The aim of this series of runs is to find the share of Ag replaced by Cd at which the lattice parameter b of AlCu3Ag4 (Pmm2) reaches 8.7909 Å, within 0.0010 Å. Each run is a PET-OMAD-S calculation in UPET. Runs can be carried out at 0, 6.25, 12.5 and 25 % and at no other settings.

At 12.5 %, the starting point, the calculation yields 8.7995 Å.
The result is too high, but one run cannot show which way the setting should change, so the next calculation is done at 25 %. It gives 8.8028 Å.
Since the previous step led away from the target, the setting is changed the other way, to 6.25 %, where the value is 8.7906 Å.
This meets the target of 8.7909 Å within the tolerance, and the search stopped after three runs in total.

The table below lists every run described above in the order in which it was carried out.

| share replaced (%) | b (Å) |
|---|---|
| 12.5 | 8.7995 |
| 25 | 8.8028 |
| 6.25 | 8.7906 |